We look among 12 crystals of space group Amm2 for one with a band gap of 2.10 eV, within 0.09 eV. The band gap is calculated for one candidate at a time, with r2SCAN+rVV10 in the unnamed plane-wave code.

The formation energy of the candidates, from earlier calculations, is listed below.

```
candidate    formation energy (eV/atom)
BaNb6O16                         −2.998
InB2PN2                          −0.055
WMoSe6                           −0.033
Ta2Co4Si3Ge                      −0.332
V3Rh5                            −0.395
Li12Ga4SO11                      −1.874
GaCu2Ag4Sn                        0.065
ZrGePb2O6                        −2.189
GaB2PN2                          −0.311
Al3NiCuPt                        −0.515
Li12Sc4SO11                      −2.326
AlB2PN2                          −0.542
```

In earlier results for crystals of space group Amm2, a smaller band gap mostly comes with a higher formation energy. Candidates are chosen with this in mind.

We start with Li12Sc4SO11. It gives 0.30 eV. Since the value is too low, we try BaNb6O16. Its formation energy of −2.998 eV/atom is lower. The result is 2.12 eV. This crystal is the one sought, and the search stops.